# Adjustment of biaxial strain in the (0001) plane to reach the required volume per atom of MgZn4Se2S3 (R3m)

For MgZn4Se2S3 (R3m), the biaxial strain in the (0001) plane was sought at which the volume per atom equalled 22.038 Å³ to within 0.030 Å³. All runs used vdW-DF-cx in SIESTA. No runs could be made outside the settings -2.4, -1.6, -0.8 and 0 %.

At -2.4 %, the initial run yielded 21.375 Å³. It was known that stretching a crystal usually gives it more volume. As the current value was too low, the search moved to -1.6 %, which gave 21.603 Å³. A straight-line estimate through the last two results gave roughly -0.07 %. Rounded to the nearest available setting, 0 %, this yielded 22.059 Å³. That value lay within the tolerance, and the search was closed.

The runs described above are listed below in the order in which they were carried out.

<table>
<tr><th>strain (%)</th><th>volume per atom (Å³)</th></tr>
<tr><td>-2.4</td><td>21.375</td></tr>
<tr><td>-1.6</td><td>21.603</td></tr>
<tr><td>0</td><td>22.059</td></tr>
</table>